Matching a target electron affinity within single layers that contain sulfur

We search 9 single layers that contain sulfur for one with an electron affinity of 6.266 eV, within 0.040 eV, and calculate the electron affinity with LDA in GPAW for one candidate at a time. The crystal structures come from an earlier relaxation with PBE. Earlier calculations provide the band gap of each candidate, listed below.

```
candidate,band gap (eV)
NbReS4,1.20
ZrTiSnS6,0.34
ZrHfTiS6,0.61
MoS3,1.04
Bi2Sb2Se5S,0.49
Hf4Se5S3,0.53
Hf3Se2S4,0.80
Bi6Te6SeS2,0.79
BiPS3,0.54
```

The search relies on earlier results for single layers that contain sulfur, in which a larger band gap mostly comes with a smaller electron affinity.

For Hf4Se5S3, the first candidate, we get 5.362 eV. Too low. We therefore turn to ZrTiSnS6, whose band gap is smaller at 0.34 eV, and obtain 6.263 eV. This crystal is the one the search looks for, so it ends here.